At which biaxial strain in the (0001) plane does the volume per atom of AlIn5N6 (R3) reach 14.55 Å³, within 0.03 Å³? I answer this with PET-OMAD-S calculations in UPET. Runs are possible at -3.6, -2.4, -1.2 and 0 %, and at no settings outside this list.

My first run is at -2.4 % and gives 14.10 Å³. The value so far is too low. Since stretching a crystal usually gives it more volume, I moved to 0 %, which gave 14.54 Å³. With that, the target is met and no further runs are needed.